# Tuning the volume per atom of CdO (wurtzite) by share of Cd replaced by Mg

The question for this entry: at which share of Cd replaced by Mg does the volume per atom of CdO (wurtzite) reach 14.7 Å³, within 0.2 Å³? We answer it with SevenNet-0 calculations in SevenNet. The setup allows runs at 0, 25, 50, 75 and 100 % and at nothing in between.

The first run, at 25 %, gives 15.8 Å³. That is too high, and a single run does not tell us which way to go, so we make a second run at 50 %. It gives 14.6 Å³. The result lies within the tolerance, and we stop the search at this point. By interpolation between the runs, 14.7 Å³ exactly corresponds to about 47.9 %.